**Data for NbAl6W (P4/mmm): minimum optical phonon frequency against pressure**

Calculations with PET-OMat-S in UPET 0.3.1 were used to determine the pressure at which the minimum optical phonon frequency of NbAl6W (P4/mmm) reaches 137.2 cm⁻¹, within 1.0 cm⁻¹. No settings other than 0, 4, 8, 12 and 16 GPa were considered in the calculations.

At 0 GPa, the first run yields 114.4 cm⁻¹. The extreme setting used first gave too low a value. Consequently, only the settings on one side were left to be tried, and the run with 8 GPa followed, yielding 122.6 cm⁻¹. Continuing in the same direction, a run at 16 GPa is made, as the last step fell short. It yields 137.5 cm⁻¹. The target 137.2 cm⁻¹ is thereby reached within the tolerance, and no further runs were made.